Out of 13 crystals that contain potassium, the aim was to find one with a volume per atom of 13.2 Å³, allowing 1.0 Å³. Candidates were calculated one after another with r2SCAN in VASP.

The table below listed the candidates with their mean atomic mass, which was known before the search began.

```
candidate     structure  mean atomic mass (u)
KH3F4              R-3c                    15
KY3F10            Fm-3m                    35
K2BrF              R-3m                    44
KPt             WC type                   117
K2Se       antifluorite                    52
KF          zinc blende                    29
K2Br       antifluorite                    53
KCl         zinc blende                    37
KCl              I4/mmm                    37
KSc               P2_13                    42
K2S        antifluorite                    37
KHF2             I4/mcm                    20
KZnPF            P4/nmm                    39
```

For crystals that contain potassium, earlier results indicated that a higher mean atomic mass mostly went with a larger volume per atom. We used this to choose among the candidates.

The search started with K2S. Its volume per atom was 34.0 Å³. The last value exceeded the target, so KH3F4, with its lower mean atomic mass of 15 u, was calculated next, giving 11.3 Å³. The linear estimate from the last two runs was a mean atomic mass of about 17 u. Among the crystals left, KHF2, at 20 u, was nearest, and its calculation gave 13.3 Å³. The result was within the tolerance of the target, which identified this crystal as the one sought.